Selection of crystals of space group P3m1 by minimum optical phonon frequency

For 9 crystals of space group P3m1, the minimum optical phonon frequency is calculated successively with Tersoff in LAMMPS until one is found with a value of 73 cm⁻¹, within 5 cm⁻¹. For all candidates, the mean atomic mass is available beforehand and appears in the table that follows.

```
candidate  mean atomic mass (u)
SiGe7                      67.1
Si7Ge5                     46.6
Si5Ge3                     44.8
Si3Ge                      39.2
Si3C                       24.1
SiGe5                      65.2
SiC                        20.0
SiC2                       17.4
Si2Ge                      42.9
```

Prior results for crystals of space group P3m1 suggest that the minimum optical phonon frequency is mostly lower where the mean atomic mass is higher, and the search makes use of this relation.

1. The first calculation concerns Si3Ge and yields a minimum optical phonon frequency of 144 cm⁻¹.
2. As the result is too high, SiGe5 is chosen next, its mean atomic mass of 65.2 u being higher. It produces 94 cm⁻¹.
3. The value lies above the target. The next candidate is therefore SiGe7, with a higher mean atomic mass of 67.1 u, and its calculation yields 75 cm⁻¹.

This crystal thus satisfies the condition of the search, which ends here.